**Finding a wanted minimum direct gap among crystals of two elements**

The aim is to find, among 10 crystals of two elements, a crystal whose minimum direct gap is 9.931 eV within 0.200 eV. We use SCAN in GPAW and calculate one candidate at a time. Earlier calculations give the formation energy for every candidate, as listed here.

| candidate | formation energy (eV/atom) |
|---|---|
| Li3Sb (P6_3/mmc) | -0.690 |
| LiBr (rock salt) | -1.842 |
| SiGe (P-6m2) | 0.038 |
| GaP (zinc blende) | -0.457 |
| Si3Sn (P-4m2) | 0.141 |
| Na3Sb (Fm-3m) | -0.487 |
| Li2Se (antifluorite) | -1.416 |
| Li3Bi (P6_3/mmc) | -0.582 |
| ScN (P6_3/mmc) | -2.095 |
| LiF (rock salt) | -3.149 |

The choice is guided by a trend seen in earlier results for crystals of two elements: a higher formation energy mostly means a smaller minimum direct gap. The search begins with Na3Sb. Its calculated minimum direct gap is 1.020 eV. Since the value is too low, we move to LiF, which has a lower formation energy (-3.149 eV/atom). The result is 10.068 eV. This is the crystal we were after, which ends the search after two runs.